At which share of Sn replaced by Si does the lattice parameter b of HfSn3O8 (Pmmm) reach 6.691 Å, within 0.020 Å? Calculations with PBEsol in VASP answer this. Only the values 0, 33.3, 66.7 and 100 % can be sampled in the calculations.

The first run, at 66.7 %, gives 6.304 Å.

The result is below the target. A single run cannot show the direction, so the next run is at 100 %. It gives 6.208 Å.

The last change moved the value away from the target. At 0 %, on the other side, the result is 6.762 Å.

Since the target falls between the values at 0 % and 66.7 %, the next run is at 33.3 %. It gives 6.651 Å.

The search stops here with no result within the tolerance. The neighbouring settings 0 % and 33.3 % bracket the target of 6.691 Å. The closer one is 33.3 %, at 6.651 Å. A linear estimate between them puts the target at about 21 %.